For GeSn3C2 (P3m1), we search for the pressure that brings the mean nearest-neighbour distance to 2.298 Å, within 0.001 Å. Each run uses r2SCAN+rVV10 in the unnamed plane-wave code. The available runs use 0, 2, 4 and 6 GPa, and nothing lies in between.

Starting at 0 GPa, we find 2.313 Å. So far the value is too high. We know that pressure usually brings the atoms closer together. This points to 2 GPa as the next setting, and it yields 2.302 Å. The last step goes the right way but not far enough, so we move on to 4 GPa. It gives 2.298 Å. That is close enough to the target of 2.298 Å, and the search ends here.